The task is to find the biaxial strain in the (001) plane at which Na2MgZnAs2 (P-4m2) has a strain normal to the plane of −1.1 %, within 0.1 %. Each trial is a PET-MAD-S 1.6 calculation in UPET 0.3.1. Only the settings -2, -1, +1 and +2 % can be computed. Intermediate values are not available.

At +1 % the calculation gives −0.5 %.
Our value is too high at this stage. Since a crystal that is stretched in a plane usually gets thinner across it, the next setting to try is +2 %, and it gives −1.1 %.
The value is now close enough to −1.1 %, and no further runs are needed.